# Choosing biaxial strain in the (001) plane to set the density of Ge (diamond)

At which biaxial strain in the (001) plane does the density of Ge (diamond) reach 5.43 g/cm³, within 0.01 g/cm³? I answer this with PBEsol calculations in VASP 6.6.1. The settings I can compute are limited to -2, -1, 0, +1 and +2 %.

At 0 %, the result is 5.29 g/cm³.

My current result is too low, and stretching a crystal usually lowers its density. I therefore chose -2 % and obtained 5.42 g/cm³.

The value is close enough to 5.43 g/cm³, so I end the search after two runs.